Searching crystals that contain hafnium for a chosen formation energy

Among 14 crystals that contain hafnium, we search for one whose formation energy equals -0.9163 eV/atom to within 0.0700 eV/atom. Each candidate is calculated in turn with PBEsol in SIESTA 5.4.2.

Earlier calculations give the volume per atom of each candidate, as listed in the following table.

```
candidate,structure,volume per atom (Å³)
HfIn,Pnma,22.07
Hf3CuN4,Pm-3m,11.06
HfMoS3,P2_1/m,17.35
HfNbC2,P4/mmm,11.65
HfV2W3,Cmmm,15.54
HfTiNb2Si8,Cm,14.85
Hf2CN,P4/mmm,11.85
HfTiCo2Si2,P2_1/m,13.38
Zr3HfTi2N6,Amm2,11.08
HfAu4S4,I-42m,22.00
Hf2ZnPd,P4/mmm,17.36
HfNi2Si,Pmma,13.21
HfTiNb2Ge8,C222,16.31
HfTi2CN2,C2/c,10.37
```

Earlier results for crystals that contain hafnium show that those with a larger volume per atom mostly have a higher formation energy. This trend guides the choice among the candidates.

The search starts with Zr3HfTi2N6, whose formation energy is found to be -2.1578 eV/atom. This is too low, so a crystal with a larger volume per atom is chosen next: Hf2ZnPd, with a volume per atom of 17.36 Å³. It gives -0.4218 eV/atom. Drawing a straight line through the two most recent results, the target corresponds to a volume per atom of roughly 15.57 Å³. Of the candidates left, HfV2W3 (15.54 Å³) is nearest, and its result is 0.0382 eV/atom. For HfV2W3, the value moved the wrong way despite its volume per atom, which shows that other factors play a part. The search goes on. Being above the target, this result leads us to HfNbC2, which has a smaller volume per atom of 11.65 Å³. The calculation returns -0.8781 eV/atom. That crystal meets the target within the tolerance, so the search concludes here, having taken four runs.